The runs below search 11 crystals of space group P2 for one whose Debye temperature is 371.3 K, allowing 6.0 K either way. Each run covers one candidate and uses SevenNet-l3i5 in SevenNet. Listed below is the volume per atom for each candidate, known from calculations carried out earlier.

```
candidate     volume per atom (Å³)
TiTaWSi6                    14.128
HfSiGe2O8                    9.728
HfNbSi2O8                   11.075
Hf2GeSnO8                   11.638
TiTaMoSi6                   14.139
ZrHfCoNi3Si4                13.673
TiSiO4                      16.952
ZnCdW2O8                    12.445
LaYNb2O8                    13.395
LuTa2InO8                   12.619
HfGe2SnO8                   10.990
```

Within crystals of space group P2, previous results show an opposite trend between the two properties: as the volume per atom increases, the Debye temperature mostly decreases. The next candidate is chosen with this in mind.

The first candidate is TiTaMoSi6, and its Debye temperature comes out as 436.4 K. To bring the result down, the search picks a crystal with a larger volume per atom: TiSiO4 (16.952 Å³). It gives 370.8 K. This crystal meets the target of 371.3 K, which ends the search.